### Finding a crystal with a set band gap among crystals that contain magnesium

Out of 10 crystals that contain magnesium, we wanted the one whose band gap is 2.656 eV, give or take 0.100 eV. Each candidate was calculated in turn with PBEsol, using VASP 6.6.1.

Here is the mean nearest-neighbour distance of each candidate, taken from earlier calculations:

```
candidate            mean nearest-neighbour distance (Å)
Mg2CdHgSeS3 (Amm2)                                 2.488
KMgAs (P4/nmm)                                     2.956
MgZn (P4/mmm)                                      2.821
Mg3Zn (Cu3Au type)                                 3.033
Mg2SeS (P-4m2)                                     2.486
Mg4Cu4Sn3Sb (P-43m)                                2.662
MgPb2SeS2 (Imm2)                                   2.749
Mg3ZnTe4 (R-3m)                                    2.910
MgVBiO5 (P2_1/c)                                   1.853
Mg5ZnHg2Te4S4 (P1)                                 2.527
```

Among crystals that contain magnesium, a larger mean nearest-neighbour distance has mostly gone with a smaller band gap in earlier results. I used that to guide the choice.

I started with KMgAs, which gives 1.203 eV. Since the value falls short, the next candidate is Mg5ZnHg2Te4S4, whose mean nearest-neighbour distance of 2.527 Å is smaller. The result is 0.470 eV. This time the rule of thumb failed: Mg5ZnHg2Te4S4 ended up further from the target. Clearly there is more to it than the mean nearest-neighbour distance, but the search continues. Since the value falls short, the next candidate is MgVBiO5, whose mean nearest-neighbour distance of 1.853 Å is smaller. The result is 3.038 eV. This is more than the target, which points toward a larger mean nearest-neighbour distance. Mg2SeS, with 2.486 Å, gives 2.707 eV. This is close enough to the target of 2.656 eV, so the search ends here, after four runs.